There are 12 candidates, all of them crystals that contain antimony. We want one with a minimum direct gap of 0.663 eV, accurate to 0.100 eV. The calculations use G0W0@HSE06, run in VASP. Before these calculations, all structures had been relaxed with r2SCAN. Each candidate's mean atomic mass is given below. These values are known before the search begins.

| candidate | structure | mean atomic mass (u) |
|---|---|---|
| B3SbAsP | Cm | 43.3 |
| In3SbAsP | Cm | 95.4 |
| Cs2BiSbO4 | C2 | 82.6 |
| AlInSbAs | P3m1 | 84.6 |
| Ag2BiSbO4 | C2 | 76.3 |
| Ga3InSb4 | P-43m | 101.4 |
| Ga3SbAsP | Cm | 72.8 |
| Na2BiSbO4 | C2 | 55.1 |
| BiSbSeO2 | Cmmm | 88.3 |
| K2BiSbO4 | C2 | 59.1 |
| Al3SbAs2 | I-4m2 | 58.8 |
| Al3SbAsP | Cm | 51.4 |

Earlier results for crystals that contain antimony show a trend. Those with a higher mean atomic mass mostly have a smaller minimum direct gap. We use this to guide the choice.

A first calculation for Ag2BiSbO4 yields a minimum direct gap of 2.268 eV.

This is too high. So we choose a crystal with a higher mean atomic mass: Ga3InSb4, with 101.4 u. It gives 0.654 eV.

The value matches the target within the tolerance. This crystal is the one sought, found after two runs.